## TaCo2Ir (P4/mmm): choice of pressure for a target density

For TaCo2Ir (P4/mmm), the pressure is varied until the density comes within 0.040 g/cm³ of 16.250 g/cm³. All runs use PBEsol in GPAW. The settings that can be computed are 0, 5, 10 and 15 GPa.

Starting at 0 GPa gives a value of 16.008 g/cm³.

A value that is too low calls for a change of setting. It is known that pressure raises the density. This points to 5 GPa. With 5 GPa, the value is 16.270 g/cm³.

This lies close enough to the target of 16.250 g/cm³. The search stops after two runs.

By interpolation, exactly 16.250 g/cm³ corresponds to about 4.62 GPa.